Which share of Ga replaced by Al gives Ga4As3N (I-42m) a mean nearest-neighbour distance of 2.23 Å, within 0.01 Å, is the question here, and calculations with SevenNet-0 in SevenNet 0.13.0 settle it. We restrict the runs to 0, 25, 50, 75 and 100 %, and no intermediate settings are computed.

We begin at 0 % and obtain 2.25 Å. With the first run at the edge of the range and its value too high, every remaining candidate lies on one side. The search turns to 25 % and obtains 2.19 Å. No available setting meets the target. The target of 2.23 Å lies between the results for 0 % and 25 %, which are neighbours, and 0 % comes closest with 2.25 Å. Linear interpolation between them places the target near 8 %.